Finding the biaxial strain in the (0001) plane that gives NaGdSeS (R3m) a chosen volume per atom

At which biaxial strain in the (0001) plane does the volume per atom of NaGdSeS (R3m) reach 23.573 Å³, within 0.080 Å³? Calculations with PBEsol in VASP answer this. The choice is limited to -3, -1.5, 0, +1.5 and +3 %, since runs are possible only there.

The first run, at 0 %, gives 23.951 Å³. −3 % comes next and gives 23.081 Å³. It was chosen because the value so far is too high and stretching a crystal usually gives it more volume. Through the last two results, a straight line meets the target at about −1.3 %, so the next run is at −1.5 %. It gives 23.521 Å³. This meets the target of 23.573 Å³ within the tolerance after three runs.

Below, each run appears in the order in which it was made.

```
strain (%)  volume per atom (Å³)
0                         23.951
−3                        23.081
−1.5                      23.521
```